We have 10 copper-doped crystals that contain sulfur and want one whose substitution energy is 1.72 eV, give or take 0.05 eV. The substitution energy is calculated with PBEsol in VASP 6.6.1, one candidate at a time. We already have the change in volume per atom for all candidates from earlier work, as follows.

| candidate | crystal structure | defect | change in volume (%) |
|---|---|---|---|
| Sn2TeS | R-3m | Cu-doped, cell of 28 atoms | −1.88 |
| Cd2SeS | P3m1 | Cu-doped, cell of 36 atoms | −1.99 |
| Co9S8 | Fm-3m | Cu-doped, cell of 34 atoms | 2.59 |
| Mg3CdS4 | R3m | Cu-doped, −1.5% biaxial strain in the (111) plane, cell of 32 atoms | −1.07 |
| SnPbSeS | R3m | Cu-doped, cell of 28 atoms | −1.92 |
| MgZn3Se2S2 | P3m1 | Cu-doped, cell of 32 atoms | −0.84 |
| CdHgS2 | R3m | Cu-doped, cell of 28 atoms | −2.99 |
| MgZn3SeS3 | R3m | Cu-doped, cell of 32 atoms | −0.79 |
| ZnCdSeS | P3m1 | Cu-doped, cell of 36 atoms | −1.04 |
| Hg2TeS | R3m | Cu-doped, cell of 28 atoms | −2.98 |

We lean on earlier results for copper-doped crystals that contain sulfur, in which a larger change in volume per atom mostly goes together with a higher substitution energy.

First up is Cu-doped MgZn3Se2S2, with a substitution energy of 1.45 eV.

That is too low, so we moved to a crystal with a larger change in volume per atom: Cu-doped MgZn3SeS3, at −0.79 %. It gives 1.69 eV.

With that, we have found the crystal we wanted, and no further candidates need checking.